Calculations with PBE in VASP were used to determine the share of K replaced by Rb at which K3Cr2AgO8 (P-3m1) attains a lattice parameter a of 5.9438 Å, within 0.0060 Å. Within this study, runs can be made at 0, 33.3, 66.7 and 100 % and at no other setting.

Starting from 100 %, we obtain 6.0696 Å.

33.3 % was tried next, because the first run, made at the end of the range of settings, gave a value that was too high and left candidates on one side only. It gave 5.9889 Å.

Moving further in the same direction, to 0 %, yields 5.9419 Å.

No further settings were tried, as this value falls within the tolerance. The search thus required three runs.

Exactly 5.9438 Å would follow at approximately 1.3 %, as interpolated between the runs.

A full record of the runs, kept in the order of execution, is given in the table below.

```
share replaced (%)   a (Å)
100                 6.0696
33.3                5.9889
0                   5.9419
```